I tried to determine the biaxial strain in its plane at which Sc2TeSe2 (single layer) reaches a film height of 6.36 Å, allowing a deviation of 0.01 Å. All runs were done with PBEsol in GPAW. The settings available to me were 0, +1.2, +2.4 and +3.6 %, and no others.

My first run, at 0 %, gave 6.44 Å.

Since I had started at one end of the range and the result was too high, I could only move in one direction. I chose +1.2 % next, and it gave 6.36 Å.

The result is within the tolerance, which ended the search after two runs.